Target for InS (single layer): a minimum direct gap of 2.878 eV, within 0.020 eV. I change the biaxial strain in its plane and calculate each setting with HSE06 in VASP 6.6.1. Geometries: relaxed earlier with PBEsol, then kept fixed for these calculations. I can only run the calculations at 0, +0.8, +1.6 and +2.4 %.

Starting at +1.6 %, I get 2.708 eV. Too low. With a single point I cannot tell the direction, so I tried +0.8 % as well and got 2.865 eV. Good enough: the result is within tolerance, and I made two runs in total.